### Choosing strain along [001] under uniaxial stress to set the volume per atom of Ga3SbAs2 (Cm)

Question: what strain along [001] under uniaxial stress gives Ga3SbAs2 (Cm) a volume per atom of 26.07 Å³, within 0.02 Å³? The runs below use PBE as implemented in GPAW 26.7.0. Runs are available at -1.6, -0.8, 0, +0.8 and +1.6 % and at no other settings.

I start at -1.6 % and obtain 25.74 Å³.

So far the result is too low. Because stretching a crystal usually gives it more volume, the next run used 0 %. It gives 25.95 Å³.

A straight line through the last two runs reaches the target at about +0.91 %. The nearest available setting is +0.8 %, which gives 26.07 Å³.

It matches the target of 26.07 Å³ within the tolerance. Search complete.